## Which biaxial strain in the (110) plane gives Li3PS4 (I-42m) the wanted mean nearest-neighbour distance

The mean nearest-neighbour distance of Li3PS4 (I-42m) was to be brought to 2.209 Å, within 0.001 Å, by choosing the biaxial strain in the (110) plane. Each run used PBE in Quantum ESPRESSO 7.5. Runs were possible only at -0.75, 0, +0.75 and +1.5 %.

Run 1 was made at 0 % and gave 2.214 Å. The value so far was too high. Since stretching a crystal usually moves its atoms apart, the next run used -0.75 %, which gave 2.209 Å. As this lay within the tolerance, the search stopped here, having used two runs.